For Ni3PtSi4 (R3), the biaxial strain in the (0001) plane giving a density of 8.261 g/cm³, within 0.010 g/cm³, was sought. The runs used PBE in VASP. Runs were available for -4.5, -3, -1.5 and 0 %, and only for these.

The first run, at 0 %, gave 8.077 g/cm³. The value so far was too low. Because stretching a crystal usually lowers its density, the next run used −3 %, which gave 8.255 g/cm³. With this the target of 8.261 g/cm³ was met within the tolerance, and the search stopped.